Calculations with r2SCAN in VASP 6.6.1 are used to find the biaxial strain in the (010) plane for which TiVGa5 (Pmc2_1) attains a density of 6.59 g/cm³, to within 0.02 g/cm³. The settings considered here are restricted to -1, 0, +1 and +2 %.

At 0 %, a value of 6.75 g/cm³ is obtained.

It is known that stretching a crystal usually lowers its density. With the current value too high, the calculation was therefore repeated at +1 %, which yielded 6.65 g/cm³.

A straight line through the last two runs reaches the target at about +1.6 %. The nearest available setting, +2 %, gives 6.55 g/cm³.

None of the available settings reproduces 6.59 g/cm³ within the tolerance. It lies between the values for the adjacent settings +1 % and +2 %, of which +2 % is the closer, with 6.55 g/cm³. A straight line through both results reaches the target at approximately +1.6 %.

The calculations are summarised below in the order of their execution.

```
strain (%)  density (g/cm³)
0                      6.75
1                      6.65
2                      6.55
```